Calculations with PET-OMat-S in UPET 0.3.1 are used to identify which of 9 crystals that contain molybdenum has a maximum zone-centre phonon frequency without LO shift of 570.49 cm⁻¹, to within 20.00 cm⁻¹. They are done one candidate at a time. For each candidate, the volume per atom has already been calculated. These values are collected in the following table.

| candidate | volume per atom (Å³) |
|---|---|
| Zr3CrMo4N8 (P3m1) | 10.789 |
| Hf2TiMoN4 (I4/mmm) | 10.842 |
| NbMoN2 (P-6) | 11.255 |
| Hf2TiMoC4 (C2/m) | 11.309 |
| Cu5RhMo2 (Amm2) | 13.226 |
| TiAl5WMo (P4/mmm) | 15.608 |
| Ta3MoSi4 (Pm) | 15.151 |
| Mn2Mo (P6_3/mmc) | 12.315 |
| Ni2CuMo (P-6m2) | 12.451 |

For crystals that contain molybdenum, earlier results indicate that a larger volume per atom mostly goes with a lower maximum zone-centre phonon frequency without LO shift, and the choice of candidates is guided by this.

The search opens with Ni2CuMo. Its maximum zone-centre phonon frequency without LO shift is 274.03 cm⁻¹. This is too low, so a crystal with a smaller volume per atom is chosen next: Zr3CrMo4N8, with a volume per atom of 10.789 Å³. It gives 567.48 cm⁻¹. The search ends with Zr3CrMo4N8: its value of 567.48 cm⁻¹ meets the target, after two runs in total.